We want to find the pressure at which SrF2 (fluorite) has a linear thermal expansion coefficient at 300 K of 16.58 ×10⁻⁶/K, to within 0.80 ×10⁻⁶/K. The calculations use PET-OMAD-S in UPET. Only the settings 0, 3, 6 and 12 GPa can actually be computed here.

Starting at 3 GPa, we obtain 14.86 ×10⁻⁶/K. Too low so far. A second run at 12 GPa, to learn the direction, gives 9.23 ×10⁻⁶/K. The last two runs, joined by a straight line, point to roughly 0.3 GPa. We take 0 GPa, the nearest option, which gives 18.93 ×10⁻⁶/K. There is no setting that meets the target. It lies between the results for 0 GPa and 3 GPa, and neither is close enough. We keep 3 GPa as the closest, with 14.86 ×10⁻⁶/K, and note that a linear interpolation gives about 1.7 GPa for 16.58 ×10⁻⁶/K.